# Biaxial strain in the (001) plane required for a target minimum direct gap in LiBO2 (I-42d)

The aim is to find the biaxial strain in the (001) plane at which LiBO2 (I-42d) has a minimum direct gap of 9.266 eV, to within 0.004 eV. Calculations were performed with HSE06@PBE using GPAW. Before the present calculations, each structure was relaxed with PBEsol. Results exist for the settings -0.75, 0, +0.75 and +1.5 % only. Intermediate settings were not computed.

The first run, at +0.75 %, gives 9.294 eV. The value is too high, and a single point does not indicate the direction of change. A second run at -0.75 % gives 9.248 eV.

A linear estimate from the last two results places the target near -0.16 %. The closest setting, 0 %, gives 9.268 eV. As the result falls within the tolerance, the search is complete.